What we set out to find was the biaxial strain in the (0001) plane that brought the minimum direct gap of InAgBr2 (P-3m1) to 1.49 eV within 0.01 eV, using PBE calculations in Quantum ESPRESSO. Only the settings 0, +1.5, +3 and +4.5 % are admissible for the calculations.

We opened with a run at 0 %. It returned 1.71 eV. That first run, at the outermost setting, gave a value that was too high. Nothing lay past it, so we went the other way to +1.5 %, and the result was 1.63 eV. A straight line through the last two runs reached the target at about +4.1 %. The nearest setting available was +4.5 %, and it gave 1.49 eV. That was within the tolerance, so we stopped there.